Crystals that contain tantalum: picking a crystal with the desired Debye temperature

The target is a Debye temperature of 555.2 K, with a tolerance of 20.0 K, among 13 crystals that contain tantalum. Each candidate is calculated separately with PET-MAD-S 1.6 in UPET. The volume per atom of each candidate is already known from earlier calculations:

```json
[
  {"candidate": "HfTaMo4", "structure": "Cmmm", "volume per atom (Å³)": 16.868},
  {"candidate": "Ta3W4", "structure": "R3", "volume per atom (Å³)": 16.729},
  {"candidate": "Ta2Mo", "structure": "Fmmm", "volume per atom (Å³)": 17.216},
  {"candidate": "HfTaIr6", "structure": "Fm-3m", "volume per atom (Å³)": 15.070},
  {"candidate": "TaW3", "structure": "Cmmm", "volume per atom (Å³)": 16.392},
  {"candidate": "Ta2VCN2", "structure": "P3m1", "volume per atom (Å³)": 10.300},
  {"candidate": "Ba2TaBiO6", "structure": "Fm-3m", "volume per atom (Å³)": 15.886},
  {"candidate": "TaWSiC", "structure": "P3m1", "volume per atom (Å³)": 13.070},
  {"candidate": "TaV2N3", "structure": "P-6m2", "volume per atom (Å³)": 9.353},
  {"candidate": "Ta2NbN3", "structure": "P-62c", "volume per atom (Å³)": 11.492},
  {"candidate": "HfTaC2", "structure": "P2/m", "volume per atom (Å³)": 11.706},
  {"candidate": "TaW", "structure": "CsCl type", "volume per atom (Å³)": 16.854},
  {"candidate": "TaNb2Ge6", "structure": "C222", "volume per atom (Å³)": 16.069}
]
```

For crystals that contain tantalum, earlier results link a larger volume per atom to a lower Debye temperature in most cases. This is used to pick the next candidate.

Starting with TaW3, the calculated Debye temperature is 306.0 K. The result is below the target, so I moved to a crystal with a smaller volume per atom, namely Ta2NbN3 at 11.492 Å³. It gives 550.5 K. That matches the target within the tolerance, so the search stops with this crystal.